Which of 10 crystals that contain arsenic has an effective hole mass of 0.307 mₑ, within 0.006 mₑ? Candidates are calculated one after another with vdW-DF-cx in SIESTA. Earlier calculations give the following values of minimum direct gap for the candidates.

| candidate | minimum direct gap (eV) |
|---|---|
| MgSiAs2 (Pna2_1) | 1.615 |
| ZnCdAs4 (F222) | 0.763 |
| Al2AsP (R3m) | 2.184 |
| Al3SbAs2 (P3m1) | 0.728 |
| Al5As4P (R3m) | 2.073 |
| AlGa2SbAs2 (Cm) | 0.424 |
| InBAsN (P-6m2) | 0.769 |
| Mg4ZnCdAs4 (Pm) | 0.510 |
| MgGeAs2 (Pna2_1) | 0.607 |
| ScPdAs (half-Heusler) | 0.713 |

For crystals that contain arsenic, earlier calculations indicate that the effective hole mass is mostly larger where the minimum direct gap is larger. Candidates are selected with this in mind.

1. For AlGa2SbAs2, the first candidate, the effective hole mass comes out as 0.082 mₑ.
2. This is too low, so a crystal with a larger minimum direct gap is taken next: InBAsN, with 0.769 eV. It gives 1.017 mₑ.
3. The linear estimate based on the last two results is a minimum direct gap of 0.507 eV. Mg4ZnCdAs4, with 0.510 eV, is the closest candidate left, and 0.305 mₑ is obtained.

With three runs made in total, this crystal is identified as the one sought.